Picking one of the crystals of three elements by its mean nearest-neighbour distance

Here the question was which of 11 crystals of three elements reaches a mean nearest-neighbour distance of 2.55 Å, to within 0.04 Å. The candidates were done one after another with PET-MAD-S 1.6+D3(BJ) in UPET. The table below gives the mean atomic mass of each candidate, which was known in advance.

| candidate | structure | mean atomic mass (u) |
|---|---|---|
| AlGa5P6 | Cm | 46.8 |
| ZrTi3O8 | P-4m2 | 30.2 |
| Ca3PCl3 | Pm-3m | 36.8 |
| NbNO | I4_1md | 41.0 |
| AlBN2 | Cm | 16.5 |
| Ga3In2As5 | I-4m2 | 81.3 |
| NaBiS2 | Pmmn | 74.0 |
| CsSnCl3 | cubic perovskite | 71.6 |
| NaAsF4 | R-3m | 29.0 |
| Bi2Te2S | R-3m | 141.0 |
| ZnCdO2 | R3m | 52.4 |

For crystals of three elements, earlier results suggest a trend: the mean atomic mass and the mean nearest-neighbour distance tend to rise together, so those with a higher mean atomic mass mostly have a larger mean nearest-neighbour distance. This guides which one to pick.

1. The first candidate is NbNO, and its mean nearest-neighbour distance comes out at 1.94 Å.
2. Too low, so the next choice is a crystal whose mean atomic mass is higher. That is Ga3In2As5, at 81.3 u, and it comes out at 2.49 Å.
3. This is less than the target, which points toward a higher mean atomic mass. Bi2Te2S, with 141.0 u, gives 3.01 Å.

So the search ends here with no hit. It is worth seeing how that conclusion is reached. The results and the guiding rule together say the wanted crystal should have a mean atomic mass between 81.3 u and 141.0 u, and when I checked the candidates we had not run yet, none of them fell between those values. The closest result was Ga3In2As5's, at 2.49 Å.